### Search among films that contain tantalum for a target surface energy

Target: surface energy of 0.9 J/m², tolerance 0.1 J/m². Candidates: 8 films that contain tantalum. Method: r2SCAN. Program: the unnamed code. Calculations are made one candidate at a time. The candidates and their mean nearest-neighbour distance, as obtained in earlier calculations:

```
candidate         crystal structure   film  mean nearest-neighbour distance (Å)
Ta2AlC(11-20)              P6_3/mmc  7.7 Å                               2.2853
Ta4WMo5(110)                 P4/mmm  4.5 Å                               2.6299
TaWN2(100)                     Imm2  7.3 Å                               2.1209
Zr2TaSiC4(11-20)               P3m1  6.8 Å                               1.9954
TaVO5(100)                   Pmn2_1  7.5 Å                               1.7458
TaAlCu2(110)                 P4/mmm  4.0 Å                               2.5281
LaTaSi2O8(100)                I-4m2  3.4 Å                               1.7175
TaNbO5(010)                  P2_1/m  9.6 Å                               1.8698
```

For films that contain tantalum, earlier results indicate that mean nearest-neighbour distance and surface energy mostly rise together: a larger mean nearest-neighbour distance goes with a higher surface energy. This relation is used to select candidates. The search begins with TaVO5(100), which gives 0.5 J/m². The value is too low. TaNbO5(010), with its larger mean nearest-neighbour distance of 1.8698 Å, is calculated next and yields 0.9 J/m². This crystal is the one sought, and the search ends.